Among 8 crystals of space group I4_1/amd, we look for one that reaches a band gap of 5.89 eV, within 0.09 eV, calculating each candidate with LDA in CP2K.

The table below lists the mean nearest-neighbour distance of every candidate, taken from earlier calculations.

| candidate | mean nearest-neighbour distance (Å) |
|---|---|
| Al | 2.68 |
| YPO4 | 1.66 |
| Si | 2.47 |
| TiAl2 | 2.68 |
| ScAlN2 | 2.02 |
| ScInN2 | 2.21 |
| ScSbO4 | 1.92 |
| Sn | 2.98 |

Among crystals of space group I4_1/amd, a larger mean nearest-neighbour distance mostly goes with a smaller band gap, as earlier results show. The search uses this to choose its candidates. A first calculation for Si yields 0.00 eV. This is too low, so the next candidate has a smaller mean nearest-neighbour distance: YPO4, with 1.66 Å. It gives 5.90 eV. This crystal is therefore the one the search looks for.